Here the question is which of 8 crystals that contain iron gives a Fermi velocity of 2.223 ×10⁵ m/s. A deviation of 0.040 ×10⁵ m/s is allowed. The Fermi velocity is calculated candidate by candidate, using optB88-vdW in VASP. A separate method was used for the structures. They were relaxed with PBEsol first. No calculation is needed for the mean atomic mass. It is known for every candidate, as listed.

| candidate | mean atomic mass (u) |
|---|---|
| CrFeP2 (P-3m1) | 42.45 |
| FeNi (CsCl type) | 57.27 |
| CrFeSb2 (P-3m1) | 87.84 |
| CrFeBi2 (P-3m1) | 131.45 |
| MnFe3 (P4/mmm) | 55.62 |
| FeNi (P4/mmm) | 57.27 |
| CrFeAs2 (P-3m1) | 64.42 |
| V2MnFe (P4/mmm) | 53.17 |

Earlier results for crystals that contain iron show a trend. Those with a higher mean atomic mass mostly have a higher Fermi velocity. This guides the choice. The first candidate is V2MnFe. Its Fermi velocity comes out at 2.537 ×10⁵ m/s. That is too high. So the next crystal should have a lower mean atomic mass. The choice is CrFeP2, with a mean atomic mass of 42.45 u. It gives 2.241 ×10⁵ m/s. This crystal meets the target of 2.223 ×10⁵ m/s. The search is complete.